The question is which of 11 films that contain gallium has an ionisation energy of 6.30 eV, within 0.09 eV. The ionisation energy is calculated for one candidate at a time with PBEsol in VASP 6.6.1.

Earlier calculations provide the band gap for all candidates, listed here.

```
candidate	crystal structure	film	band gap (eV)
Ga2O3(100)	–	12 Å, Ga at the surface	2.195
GaIn4AsP4(010)	Cm	6.2 Å	0.508
AlGaInSb2P(110)	C222_1	5.7 Å	0.663
Sc2GaN3(010)	Immm	8.9 Å	0.853
Ga2AsP(11-20)	P3m1	7.8 Å	1.481
GaIn2As3(010)	Cc	12.6 Å	0.670
Al3Ga2InN6(010)	Cm	9.6 Å	2.087
Al3Ga2Sb4As(11-20)	R3m	4.3 Å	1.305
Al3GaP4(010)	Cm	5.8 Å	1.163
LiGaS2(010)	Pna2_1	3.9 Å	3.120
GaAgO2(110)	I-42d	3.6 Å	1.784
```

For films that contain gallium, those whose band gap is larger have mostly had an ionisation energy that is higher as well, according to earlier results. That guides which candidate comes next.

First candidate: Al3GaP4(010), with an ionisation energy of 5.75 eV. Since the value is too low, a larger band gap is needed. GaAgO2(110) has 1.784 eV and gives 6.28 eV. This is the crystal that was looked for, so the search ends here.